# Which pressure gives Sn2CO2 (I-4m2) the band gap we want

Here's the question. At what pressure does the band gap of Sn2CO2 (I-4m2) reach 0.264 eV, within 0.010 eV? We answer it with PBEsol calculations in Quantum ESPRESSO. The choices are 0, 1.5, 3 and 6 GPa. Those are the only settings we can run.

First run: 6 GPa. Result: 0.374 eV. The first run used the extreme setting. Its value came out too high. That leaves one direction. We try 1.5 GPa and get 0.212 eV. The straight line through the last two results reaches the target near 2.9 GPa. So next is 3 GPa, the closest we have. That gives 0.266 eV. That is close enough to 0.264 eV. The search is done after three runs.